**Adjusting the electron affinity of HgTe (zinc blende) by thickness of a film with (110) faces**

At which thickness of a film with (110) faces does HgTe (zinc blende) attain an electron affinity of 4.244 eV, within a tolerance of 0.020 eV? Calculations with PBEsol in GPAW 26.7.0 are used to answer this. The set of admissible settings is restricted to 6.9, 9.2, 11.5 and 13.8 Å.

Starting at 13.8 Å, the value obtained is 4.521 eV. With the first run placed at the limit of the range and its value above the target, the choice of direction is fixed. The workflow proceeds to 11.5 Å, for which the result is 4.418 eV. Since the previous step moved toward the target without reaching it, the setting is advanced to 6.9 Å, where the result is 4.111 eV. The target lies between the results at 6.9 Å and 11.5 Å, so the next run is made at 9.2 Å, between the two. It gives 4.248 eV. This is sufficiently close to 4.244 eV, and the search concludes at this point.